This section describes how I searched 15 crystals of four elements for a band gap of 2.46 eV (within 0.10 eV), computing the band gap for each candidate in turn with LDA in CP2K. The structures used here are those obtained from an earlier relaxation with PBEsol. The following table lists the mean atomic mass of each candidate, which was known before the search.

\begin{tabular}{lr}
\hline
candidate & mean atomic mass (u) \\
\hline
Y2GaInO6 (R3) & 46 \\
TiZnIn2N4 (P-6m2) & 50 \\
Mg2Zn9SnO12 (P31m) & 39 \\
In2Cd3GeO8 (Cm) & 55 \\
Al2InAsP2 (P3m1) & 51 \\
Na2Ga2Te3Se (Fmm2) & 81 \\
NaYSi2O6 (P4/mmm) & 26 \\
ScAl2InO6 (P2\_1/c) & 31 \\
Al4As2PN (R3m) & 38 \\
ZnCr4GeC2 (P-6m2) & 46 \\
Sc2AlBiO6 (P-6m2) & 42 \\
Sc4AlInN6 (C2/m) & 34 \\
AlGa3SbP3 (P3m1) & 56 \\
FeNiAgPb (P4mm) & 107 \\
Al3In3As5P (Cm) & 69 \\
\hline
\end{tabular}

Earlier results for crystals of four elements show that those with a higher mean atomic mass mostly have a smaller band gap. I used this to guide the choice of the next candidate. Starting with Al3In3As5P, I obtain 0.61 eV. To raise the result, I turned to Al4As2PN, which has a lower mean atomic mass of 38 u. Its result is 0.00 eV. This does not follow the rule of thumb: Al4As2PN lies further from the target. The mean atomic mass alone therefore does not decide the result, and I continued. To raise the result, I turned to NaYSi2O6, which has a lower mean atomic mass of 26 u. Its result is 3.76 eV. A linear estimate from the last two points gives a mean atomic mass of about 30 u, so I chose ScAl2InO6, whose mean atomic mass of 31 u is the nearest among the remaining candidates. This gives 2.51 eV. The search therefore ends here, with this crystal as the one sought.